I search 9 crystals that contain vanadium for a Sommerfeld coefficient of 4.098 mJ/(K²·mol of atoms) ± 0.070 mJ/(K²·mol of atoms), calculating one candidate after another with PBEsol+DMFT in w2dynamics 1.1.5 on the bands of Quantum ESPRESSO 7.5. The geometries come from an earlier relaxation with r2SCAN. DMFT describes the paramagnet at 600 K. Known maximum instantaneous d-shell moments from earlier calculations, one per candidate:

```
candidate  structure  max. instantaneous moment of a d shell (μB)
Ti2VC3         P-3m1                                          1.7
ZrVW2N2         Amm2                                          1.8
Zr2V2C3N        R-3m                                          1.8
ZrTaVN3          P-6                                          1.7
VCrNi8          P4/m                                          2.3
V2GaC           R-3m                                          1.8
V2GeC           C2/m                                          1.8
VMo2          I4/mmm                                          1.8
TaVSi2AsP       P4mm                                          1.8
```

I rely on a trend from earlier results for crystals that contain vanadium: those whose maximum instantaneous d-shell moment is larger mostly have a Sommerfeld coefficient that is larger.

First, ZrTaVN3: 0.954 mJ/(K²·mol of atoms). Since the value falls short, I move to a larger maximum instantaneous d-shell moment and choose VCrNi8 (2.3 μB). The result is 4.113 mJ/(K²·mol of atoms). This crystal fits the requirement. Search complete.